**Searching crystals that contain bismuth for a target minimum optical phonon frequency**

The task is to find which of 9 crystals that contain bismuth has a minimum optical phonon frequency of 49.4 cm⁻¹, within 1.0 cm⁻¹. The minimum optical phonon frequency is computed with PET-OMat-S in UPET, one candidate at a time. From earlier calculations, the bulk modulus of each candidate is already known:

```
candidate    structure  bulk modulus (GPa)
AlFeBi2O6          R-3              122.15
NbBiSe4             Cm               14.29
CsMo2BiO8        P-3m1               20.79
Ni3CuSn2Bi          Cm               95.80
Al3Ga3Bi2N4         Cm               89.78
AlFe6BiN2        Fm-3m               89.38
HfTiCuBi3         Pmm2               73.30
Si3Bi4           P-43m               35.61
NaScBi2As2        Pmm2               33.85
```

For crystals that contain bismuth, previous results indicate that the minimum optical phonon frequency mostly rises with the bulk modulus: a higher bulk modulus tends to mean a higher minimum optical phonon frequency. The choice of candidate follows this trend. We start with NaScBi2As2. It gives 36.6 cm⁻¹. To bring the value up toward the target, we try a higher bulk modulus. HfTiCuBi3, at 73.30 GPa, gives 49.0 cm⁻¹. This crystal falls within the tolerance of the target, so the search ends with it.